My aim in this section is to find the strain along [0001] under uniaxial stress at which ZrHfWC (P-6m2) attains a volume per atom of 16.31 Å³, to within 0.01 Å³. The calculations were done with r2SCAN, using GPAW. Calculations are available only at the following settings: -3, -2, -1 and 0 %.

The first run, at 0 %, gives 16.40 Å³.

The search has so far produced a value that is too high. As stretching a crystal usually gives it more volume, the setting to try next is −1 %. Its result is 16.31 Å³. This meets the target of 16.31 Å³ within the tolerance, which concludes the search.